Calculations with PBE, run in VASP 6.6.1, were used to find the biaxial strain in the (001) plane that brings the maximum zone-centre phonon frequency without LO shift of Ta2ZnSn (Pmmm) to 181 cm⁻¹, allowing a deviation of 1 cm⁻¹. Calculations for this entry are available only at -0.8, 0, +0.8 and +1.6 %.

Starting at -0.8 %, the calculation gives 198 cm⁻¹. Too high at the extreme setting, so the next run moves inward. At 0 % the result is 192 cm⁻¹. A straight line through the last two runs reaches the target at about +1.47 %. The nearest available setting is +1.6 %, which gives 181 cm⁻¹. This result lies within the tolerance, and the search ends.

All runs from the steps above are collected in the table below, kept in the order in which they were done.

```
strain (%),"max. phonon at Γ, no LO shift (cm⁻¹)"
-0.8,198
0,192
1.6,181
```